**Search for a target effective hole mass among crystals that contain selenium**

Question: which of the 8 crystals that contain selenium has an effective hole mass of 0.68 mₑ, within 0.02 mₑ? I calculate the effective hole mass with LDA in GPAW, one candidate at a time. The structures were relaxed beforehand with r2SCAN, not with the method used here.

Table of minimum direct gap for the candidates, taken from earlier calculations:

\begin{tabular}{lr}
\hline
candidate & minimum direct gap (eV) \\
\hline
ZnPbSeS (P3m1) & 1.06 \\
Ca3SeS2 (P-6m2) & 2.46 \\
Tl3BiSe3 (R3m) & 0.88 \\
BeCd2SeS2 (Imm2) & 1.32 \\
ZnCd2SeS2 (Imm2) & 0.82 \\
ZnPb3Se2S2 (P3m1) & 1.51 \\
Mg2Cd4Se3S3 (P3m1) & 0.80 \\
Zn3Te2Se (Imm2) & 0.83 \\
\hline
\end{tabular}

My choice follows earlier results for crystals that contain selenium, in which a larger minimum direct gap mostly came with a larger effective hole mass.

For ZnPbSeS, the first candidate, the effective hole mass is 0.64 mₑ. Too low. I switch to a larger minimum direct gap, choosing BeCd2SeS2 at 1.32 eV: 0.30 mₑ. For BeCd2SeS2 the value went the wrong way despite its minimum direct gap, so the rule of thumb does not hold every time. The search continues. Since the value is too low, I pick Ca3SeS2, whose minimum direct gap is larger at 2.46 eV. Result: 0.69 mₑ. That is the one. I stop here.